This search goes through 8 sheets that contain hydrogen for an energy above the bulk of 0.623 J/m², within 0.020 J/m². r2SCAN+rVV10 calculations in VASP 6.6.1 treat one candidate at a time. Below is the layer spacing for each candidate, as found in earlier calculations.

```
candidate      form  layer spacing (Å)
MgH2O2     4 layers              4.612
FeH2O2     3 layers              4.473
SiH        4 layers              4.984
CoH2O2     2 layers              4.550
NiH2O2     4 layers              4.467
SnPHO3     2 layers              6.083
CdH2O2     2 layers              4.583
GeH        3 layers              4.970
```

Earlier results for sheets that contain hydrogen show that those with a larger layer spacing mostly have a lower energy above the bulk. This guides the choice of candidate. GeH comes first. Its energy above the bulk is 0.185 J/m². Below the target. NiH2O2 has a smaller layer spacing, 4.467 Å, and gives 0.721 J/m². A straight line through the last two results puts the target at a layer spacing of about 4.559 Å. CoH2O2 comes nearest among those left, at 4.550 Å, and gives 0.716 J/m². Since the value is too high, MgH2O2 is tried next for its larger layer spacing of 4.612 Å. It gives 0.617 J/m². This is the crystal that was looked for, so the search ends.